Here the task is to find, among 12 crystals that contain antimony, a crystal whose formation energy is −0.260 eV/atom, with a tolerance of 0.050 eV/atom. Each candidate is calculated separately with SevenNet-l3i5+D3(BJ), running SevenNet. From earlier calculations I already know the volume per atom of each candidate:

```
candidate      structure  volume per atom (Å³)
Sb4Te3Se3           C2/m                28.749
Sc3SbO6               R3                12.448
Al4In4Sb4AsP3        R3m                27.844
Sb2TeSe2            R-3m                27.623
HgSb2O6            P-31m                13.580
Al2GaSb3              Cc                28.770
Bi5SbTe5Se4           Cm                30.898
BiSb3Te6             R3m                31.922
Al2GaIn3Sb6           Cm                31.774
GaIn5Sb5As            Cm                32.836
Ga3InSbAs3            Cm                25.620
AlSbTeSe2            R3m                24.893
```

Earlier results tell me that, for crystals that contain antimony, the formation energy mostly follows the volume per atom. This guides which candidate I try next. I start with Al2GaIn3Sb6, whose formation energy comes out at −0.049 eV/atom. The result is too high. The next candidate should have a smaller volume per atom, so I take Bi5SbTe5Se4, with 30.898 Å³, and obtain −0.291 eV/atom. This is near enough to −0.260 eV/atom, and I take this crystal as the one sought.